## A target Debye temperature among crystals that contain caesium

Here the search runs over 9 crystals that contain caesium, seeking a Debye temperature of 288.0 K within 5.0 K. We compute one candidate at a time, with r2SCAN in VASP 6.6.1. We already have the volume per atom for each candidate from previous calculations:

```
candidate                   volume per atom (Å³)
CsGeI2Cl (P4/mmm)                          37.89
Cs2AgSbBr6 (Fm-3m)                         35.43
CsCdF3 (cubic perovskite)                  18.07
CsMg4As2P (P4/mmm)                         26.29
CsGaCl3 (cubic perovskite)                 27.24
Cs2PtCl6 (Fm-3m)                           30.50
CsNbO3 (cubic perovskite)                  14.02
CsSnBr3 (cubic perovskite)                 39.41
CsGaCl3 (Fm-3m)                            28.98
```

Earlier results for crystals that contain caesium show that those with a larger volume per atom mostly have a lower Debye temperature. This guides the choice of the next candidate.

Our first choice is CsGaCl3 (cubic perovskite). Its Debye temperature is 229.6 K. Since this falls short, we choose a candidate with a smaller volume per atom, namely CsMg4As2P (26.29 Å³). Its result is 287.5 K. The search is therefore over: this crystal meets the requirement.